Among crystals that contain tin, a crystal with a given minimum direct gap

Among 14 crystals that contain tin, the aim is to find one with a minimum direct gap of 1.24 eV, within 0.06 eV, by calculating the minimum direct gap with LDA in GPAW for one candidate after another. Before these calculations, the structures were relaxed with another method, rVV10.

The table below lists the mean atomic mass, already known, for each candidate.

```
candidate     structure  mean atomic mass (u)
Ge7SnO8              Cm                    47
Sn3Se2S4          P-3m1                    71
Ge7SnTe8             Cm                   103
ScGeSnSbSe5        P3m1                    84
SnBiSbTe4           R3m                   137
Ge7SnS8              Cm                    55
GeSnBi4S8          C2/m                    92
Ge3SnI8            R-3m                   113
Ge3SnSe2S2           Pm                    70
Sn2Pb6Te3Se5         Pm                   141
ZrSn3Se8          P-3m1                    90
ZrSn3S8           P-3m1                    59
GeSnBi4Te8         C2/m                   146
SnPb3O4            I4mm                   101
```

Since earlier results for crystals that contain tin show a higher mean atomic mass mostly going with a smaller minimum direct gap, the candidates are chosen accordingly.

For SnBiSbTe4, the first candidate, the result is 0.20 eV. That is too low, so a crystal with a lower mean atomic mass comes next: Sn3Se2S4, whose mean atomic mass is 71 u. It gives 0.72 eV. The value falls short, so the choice falls on a lower mean atomic mass: Ge7SnO8 (47 u) yields 1.41 eV. Linear estimation from the last two results suggests a mean atomic mass of about 53 u. Nearest among those left is Ge7SnS8, with 55 u, which gives 1.22 eV. The crystal thus meets the target within the tolerance, and the search ended.